Which of the crystals of space group Pnma that contain iodine has the wanted lattice parameter a

Here the candidates are 10 crystals of space group Pnma that contain iodine, and the target is a lattice parameter a of 10.2890 Å within 0.0700 Å. We compute it with PBEsol in VASP for one crystal at a time.

The table lists the mean atomic mass of the candidates, which is known in advance.

```
candidate,mean atomic mass (u)
CsBaI3,130.2
NaCaI3,88.8
RbBaI3,120.7
BaI2,130.4
CsSnI3,126.5
RbCaI3,101.2
RbPbI3,134.7
RbSrI3,110.8
PbI2,153.7
BiSI,122.6
```

For crystals of space group Pnma that contain iodine, earlier results suggest a simple rule: a higher mean atomic mass usually means a smaller lattice parameter a. We let this rule steer the search. Our first candidate, BaI2, gives 8.7628 Å. As the value falls short of the target, the next candidate is chosen with a lower mean atomic mass. This is NaCaI3 (88.8 u), which yields 10.8055 Å. From the last two results, a linear estimate gives a mean atomic mass of about 99.3 u. Among the crystals not yet calculated, RbCaI3 is closest with 101.2 u. Its result is 10.3185 Å. That makes it the crystal we set out to find.